Goal: the pressure at which the maximum zone-centre phonon frequency without LO shift of ScAl3 (Cu3Au type) reaches 372 cm⁻¹, within 2 cm⁻¹. Calculations use LDA in CP2K 2026.2. The available settings are 0, 2.5, 5 and 10 GPa. No others can be run.

Starting point: 0 GPa. Result: 344 cm⁻¹. Run one was at an extreme setting. The value was below the target. Only one direction is left to search. 2.5 GPa was tried next. Result: 358 cm⁻¹.

The last two points on a straight line give about 5.0 GPa for the target. The run goes to 5 GPa, the nearest option, and gives 371 cm⁻¹. The target was 372 cm⁻¹. This result is within the tolerance. No further runs are needed.

The runs described so far are collected in the table below, first to last.

```
pressure (GPa)  max. phonon at Γ, no LO shift (cm⁻¹)
0                                                344
2.5                                              358
5                                                371
```